This example asks at which strain along [001] under uniaxial stress the transverse strain of Fe3C (Pnma) equals 0.280 %, to within 0.060 %. We answer it by calculations in SevenNet with SevenNet-0. Calculations are available only at the following settings: -2, -1, +1 and +2 %.

A first run at +1 % yields −0.286 %. The value so far is too low. Since a crystal that is stretched in one direction usually shrinks across it, the next setting should lie on the side this indicates, so we try −2 %. It gives 0.594 %. If we draw a straight line through the last two results, it meets the target near −0.9 %. We run at −1 %, the closest setting available, and obtain 0.293 %. The search therefore ends after three runs, since the result is within the tolerance.